We determine the strain along [0001] under uniaxial stress at which the volume per atom of SiC (P6_3mc) reaches 10.43 Å³ within 0.01 Å³, using PET-OMAD-S calculations in UPET 0.3.1. Calculations are available only at the following settings: 0, +1, +2 and +3 %.

The search starts at 0 %, giving 10.35 Å³. It is known that stretching a crystal usually gives it more volume. As the value so far is too low, the search moves to +1 %, which gives 10.44 Å³.

With this result inside the tolerance, the search concludes after two runs. The interpolated setting for exactly 10.43 Å³ is about +0.89 %.